Calculations with SevenNet-l3i5+D3(BJ) in SevenNet, one candidate at a time, should find which of 8 crystals of space group P-42m that contain nitrogen has a lattice parameter c of 4.571 Å within 0.020 Å. For every candidate, we already know the mean atomic mass, listed here:

```
candidate,mean atomic mass (u)
Sc2GaInN4,41
Y2GaInN4,52
ScAlGa2N4,33
Y2ScAlN4,38
ScAl2GaN4,28
GaInB2N4,33
ScAlB2N4,19
Al2GaInN4,37
```

The choice follows a trend from earlier results for crystals of space group P-42m that contain nitrogen: those with a higher mean atomic mass mostly have a larger lattice parameter c. We begin with Y2GaInN4 and obtain 4.874 Å. Since the value is too high, we choose Al2GaInN4, with a lower mean atomic mass of 37 u. The calculation gives 4.560 Å. This crystal is therefore the one the search looks for.